Which of 13 crystals that contain niobium reaches a density of 10.6 g/cm³, within 0.5 g/cm³? Each candidate is calculated in turn with PBEsol in VASP.

Already known for each candidate is the mean atomic mass, listed as follows.

\begin{tabular}{lr}
\hline
candidate & mean atomic mass (u) \\
\hline
BaNbPt4 (F-43m) & 168.4 \\
TaNb2C3 (Amm2) & 67.1 \\
TaNb2N3 (Amm2) & 68.1 \\
Na3LiScNbN4 (Pm) & 27.0 \\
TaNbSe5 (Cm) & 95.5 \\
NbMnC (I-4m2) & 53.3 \\
NbN (WC type) & 53.5 \\
NbWMo (Fmm2) & 124.2 \\
Nb3Ag (Cu3Au type) & 96.6 \\
Li2TaNbO6 (I4mm) & 38.4 \\
TaNbSbAs (Cm) & 117.6 \\
Nb2W5 (C2/m) & 157.9 \\
K4NbBiCl12 (R-3m) & 49.1 \\
\hline
\end{tabular}

In crystals that contain niobium, as earlier results show, the density mostly rises with the mean atomic mass, being higher where the mean atomic mass is higher, and the choice follows this.

The calculation for NbN, taken first, yields 8.3 g/cm³. This result is too low, so a crystal with a higher mean atomic mass is taken next: TaNb2N3, with a mean atomic mass of 68.1 u. It gives 10.6 g/cm³. The result meets the target of 10.6 g/cm³ within the tolerance, so this is the crystal sought.